Using GPAW at the r2SCAN level, I search 10 crystals of space group P-3m1 for a maximum zone-centre phonon frequency without LO shift of 229.49 cm⁻¹, with a tolerance of 10.00 cm⁻¹, calculating one candidate at a time. I start from the volume per atom values of the candidates, known from earlier calculations and collected in the following table.

```json
[
  {"candidate": "CaBe2As2", "volume per atom (Å³)": 17.7},
  {"candidate": "Pb3Se2S", "volume per atom (Å³)": 28.4},
  {"candidate": "AlInAs2", "volume per atom (Å³)": 20.7},
  {"candidate": "Al3Pt2", "volume per atom (Å³)": 16.0},
  {"candidate": "GaAlAs2", "volume per atom (Å³)": 18.7},
  {"candidate": "Mg3Sb2", "volume per atom (Å³)": 26.1},
  {"candidate": "SiGe", "volume per atom (Å³)": 21.4},
  {"candidate": "AlBAs2", "volume per atom (Å³)": 15.3},
  {"candidate": "Na2AgI3", "volume per atom (Å³)": 32.0},
  {"candidate": "InAg3", "volume per atom (Å³)": 18.9}
]
```

Earlier results for crystals of space group P-3m1 show that those with a larger volume per atom mostly have a lower maximum zone-centre phonon frequency without LO shift. I use this trend to guide the choice of the next candidate.

For the first candidate, Na2AgI3, the calculation gives 176.23 cm⁻¹. The value lies below the target, so I select Pb3Se2S, with a smaller volume per atom of 28.4 Å³. I find 202.11 cm⁻¹. Following a straight line through the last two results, the target should lie near a volume per atom of 24.6 Å³. The closest remaining candidate, Mg3Sb2 at 26.1 Å³, gives 252.08 cm⁻¹. I conclude the search after three runs without finding the wanted crystal. The search rule, together with the computed values, places the required volume per atom between 26.1 Å³ and 28.4 Å³, and none of the candidates not yet tried lies there. Of all results, the value for Mg3Sb2, 252.08 cm⁻¹, came closest.